# Al2AsP (P-4m2): choice of strain along [001] under uniaxial stress for a target mean nearest-neighbour distance

For Al2AsP (P-4m2), the strain along [001] under uniaxial stress is varied until the mean nearest-neighbour distance comes within 0.001 Å of 2.396 Å. All runs use GFN1-xTB in tblite. Only -3, -1.5, 0, +1.5 and +3 % can be used as settings.

Starting at 0 % gives a value of 2.392 Å.

The value so far is too low. It is known that stretching a crystal usually moves its atoms apart. The next setting is therefore +1.5 %. It gives 2.396 Å.

This is within the tolerance of the target. The search ends.